Out of 13 crystals of two elements, which one comes to a transverse speed of sound of 2.12 km/s, within 0.07 km/s? We check the candidates one after another with PBEsol in VASP. We can start from earlier results, which give the following values of volume per atom for the candidates.

```
candidate           volume per atom (Å³)
GdP (rock salt)                     22.6
TcSi (P2_13)                        13.2
NbS (I4_1md)                        15.1
Ti3Ga (P6_3/mmc)                    15.7
Co3Ge (Cu3Au type)                  10.9
Ti3Sb (Pm-3n)                       17.1
CoS (rock salt)                     12.1
AlNi (WC type)                      12.2
MnZn2 (P4/mmm)                      16.1
LaSn3 (Cu3Au type)                  26.5
Al3Cu (C2/m)                        14.8
GaAu3 (Cu3Au type)                  16.7
Ni7Cu (Fm-3m)                       10.5
```

Earlier results for crystals of two elements offer a useful guide: those with a larger volume per atom mostly have a lower transverse speed of sound.

Our first calculation, for Ti3Ga, gives 3.18 km/s. The value lies above the target. A crystal with a larger volume per atom should help, so GdP (22.6 Å³) is next, giving 2.90 km/s. The result is above the target, so we turn to a crystal with a larger volume per atom, namely LaSn3 (26.5 Å³), which gives 2.06 km/s. So this is the crystal we set out to find, and it took three runs to get there.